At what biaxial strain in its plane does HfPt3Se8 (single layer) have a band gap of 0.792 eV, within 0.005 eV? This is determined by calculation, using PBE in CP2K. Only the settings 0, +0.8, +1.6 and +2.4 % are available for calculation.

We began at 0 %, which gives 0.750 eV.

The initial run was made at a limit of the range, and its value is below the target. With only one side left to explore, the next run is +0.8 %. The result is 0.791 eV.

That is close enough to the target, and the search stops at this point.